Which of 11 crystals that contain niobium has an elastic constant C44 of 63.2 GPa, within 8.0 GPa? Calculations in UPET with PET-OMat-S answer this, one candidate after another. For each candidate, earlier calculations provide the volume per atom. The table collects these values.

| candidate | volume per atom (Å³) |
|---|---|
| NbInPt (half-Heusler) | 20.690 |
| Li2NbVSe6 (P4/m) | 22.126 |
| KNaNbSe2 (P3m1) | 27.380 |
| TaNbN2 (P-3m1) | 11.018 |
| TiNbAl2Co4 (P4/mmm) | 12.853 |
| TaNbSiC (R3m) | 14.267 |
| NbSnH4 (R-3m) | 9.131 |
| HfNb2CrC4 (R3m) | 11.010 |
| NbSi2 (P6_422) | 14.806 |
| ZrTiNbN3 (I4mm) | 11.059 |
| Nb4CrC2N3 (P-6m2) | 10.685 |

Among crystals that contain niobium, a larger volume per atom mostly goes with a lower elastic constant C44. Earlier results show this. We use it to choose the next candidate. The first candidate is HfNb2CrC4. Its elastic constant C44 comes out at 176.6 GPa. The result is too high. The search moves to a larger volume per atom. The next candidate is Li2NbVSe6, at 22.126 Å³. It yields 0.4 GPa. This result is too low. A crystal with a smaller volume per atom is tried next. That is NbSi2, with a volume per atom of 14.806 Å³. It gives 117.0 GPa. Since the result is too high, the next candidate has a larger volume per atom. It is NbInPt, whose volume per atom is 20.690 Å³. The calculation gives 65.1 GPa. This crystal meets the target within the tolerance. No further candidates are needed.